Here we search for the pressure that gives Ag3Sb (Cu3Au type) a density of 10.13 g/cm³, within 0.09 g/cm³. Each run is a calculation with PBEsol in Quantum ESPRESSO. One practical point before we go on: calculations can be done only at 0, 5, 10, 15 and 20 GPa.

At 0 GPa, the first calculation gives 9.95 g/cm³. So far the value is too low. Here some physics helps: pressure raises the density. Following that, we try 5 GPa and get 10.40 g/cm³. Neither 0 GPa nor 5 GPa gets within the tolerance, even though the target of 10.13 g/cm³ lies between their results and no setting lies between them. We take 0 GPa as the closest, with 9.95 g/cm³. For a rough idea, a straight line between the two results meets the target at about 2.0 GPa.